For VAlBi (P3_112), the share of Bi replaced by Sb giving a formation energy of 0.1085 eV/atom (within 0.0200 eV/atom) is determined by a series of PET-OMat-S runs in UPET 0.3.1. No settings other than 0, 33.3, 66.7 and 100 % were considered in the runs.

The first calculation, at 33.3 %, results in 0.1621 eV/atom.

As the result is too high and its dependence on the setting is not yet known, 66.7 % is tried as a second point. It yields 0.0508 eV/atom. The search ends without a match. Between the adjacent settings 33.3 % and 66.7 % the target of 0.1085 eV/atom is crossed, but both results are outside the tolerance. The nearest is 33.3 % with 0.1621 eV/atom, and interpolation suggests about 49 %.